Among 9 crystals that contain iron, which one has a Young's modulus of 173.85 GPa, within 2.00 GPa? To answer this, we calculate the Young's modulus with EAM in LAMMPS 22 Jul 2025, one candidate after another.

The mean nearest-neighbour distance of each candidate is known from earlier calculations. The values are listed below.

| candidate | structure | mean nearest-neighbour distance (Å) |
|---|---|---|
| FeNi2Pd | R3m | 2.5232 |
| Fe2Ni8PdPt | P2/m | 2.4847 |
| Fe2Co3Pd3 | P-4m2 | 2.5931 |
| Fe5Co6NiPt2 | P4mm | 2.4426 |
| FeNiPt2 | P2/m | 2.5973 |
| FeNi6 | C2/m | 2.4904 |
| Fe2CoPd | Pmmm | 2.5388 |
| FeCoNi2PdPt3 | Pmm2 | 2.5677 |
| FeNi6Pt | Pmm2 | 2.4638 |

Among crystals that contain iron, a larger mean nearest-neighbour distance mostly goes with a lower Young's modulus. We use this to guide the search.

The first candidate is FeNi2Pd. Its Young's modulus comes out as 139.73 GPa.

The value is too low. A smaller mean nearest-neighbour distance is called for, so FeNi6Pt comes next (2.4638 Å). The result is 174.06 GPa.

With this result the target is met. The search ends here.